This part of the data set looks for a crystal among 13 films with (11-20) faces that contain oxygen whose electron affinity is 4.853 eV, to within 0.100 eV. Candidates are calculated one after the other with PBE in VASP.

For each candidate, the band gap is already available from earlier calculations and is collected in the table that follows.

| candidate | crystal structure | film | band gap (eV) |
|---|---|---|---|
| Cu3AuSO(11-20) | R3m | 9.8 Å | 0.83 |
| YAlO3(11-20) | R-3c | 8.0 Å | 3.86 |
| ScAlO3(11-20) | R3c | 7.6 Å | 3.71 |
| Li2NbSbO6(11-20) | R-3 | 7.8 Å | 2.01 |
| Li2TaSbO6(11-20) | R-3 | 5.2 Å | 2.48 |
| AlGaCu2O4(11-20) | P-3m1 | 4.4 Å | 0.83 |
| LaLu2AlO6(11-20) | – | 8 Å, Al at the surface | 3.73 |
| La2SO2(11-20) | P-3m1 | 8.1 Å | 2.54 |
| BaSb2O6(11-20) | P-31m | 10.8 Å | 2.16 |
| La2LuYO6(11-20) | P3m1 | 7.6 Å | 2.77 |
| Li2TaNbO6(11-20) | R-3 | 7.8 Å | 2.73 |
| Mg2ZnCdO4(11-20) | P3m1 | 5.0 Å | 1.74 |
| Y2Te2O(11-20) | P-6m2 | 4.0 Å | 0.73 |

Since earlier results for films with (11-20) faces that contain oxygen show that those with a larger band gap mostly have a smaller electron affinity, the band gap served as a guide in choosing the next candidate.

The search starts with Li2NbSbO6(11-20), whose electron affinity comes out at 5.005 eV. Being above the target, this calls for a larger band gap. The next candidate is therefore BaSb2O6(11-20), whose band gap of 2.16 eV leads to 4.810 eV. With this the search ended, since this crystal meets the target of 4.853 eV, after two runs in total.